Which of the crystals that contain copper reaches the wanted minimum direct gap

The question here is which of 10 crystals that contain copper has a minimum direct gap of 1.288 eV, within 0.060 eV. The minimum direct gap is calculated for one candidate at a time with HSEsol in VASP. Structural relaxation was carried out earlier with PBE, and the relaxed structures served as input for these calculations. The following table lists the known mean atomic mass of each candidate.

| candidate | structure | mean atomic mass (u) |
|---|---|---|
| AlInCu2O4 | P-3m1 | 42 |
| SrCuSb | half-Heusler | 91 |
| CuAgCl2 | P3m1 | 61 |
| Cu2H2SO | Pm | 30 |
| CsRbHf2Cu2N4 | I-42m | 76 |
| RbCuTe | P4/nmm | 92 |
| CuAuHgI4 | P222 | 138 |
| ScInCu2O4 | P-3m1 | 44 |
| SrCuBiS3 | Cmcm | 76 |
| Cu2O | Pn-3m | 48 |

Among crystals that contain copper, earlier results show that those with a higher mean atomic mass mostly have a smaller minimum direct gap. This guides the choice of the next candidate.

Beginning with CsRbHf2Cu2N4, the workflow obtains a minimum direct gap of 1.845 eV.

With the last result too high, RbCuTe is chosen next for its higher mean atomic mass of 92 u. Its calculation gives 1.453 eV.

This is too high, so the next candidate should have a higher mean atomic mass. The choice is CuAuHgI4, whose mean atomic mass is 138 u, and it gives 1.309 eV.

Since the result lies within the tolerance around the target of 1.288 eV, this crystal is the one sought, and the search is complete.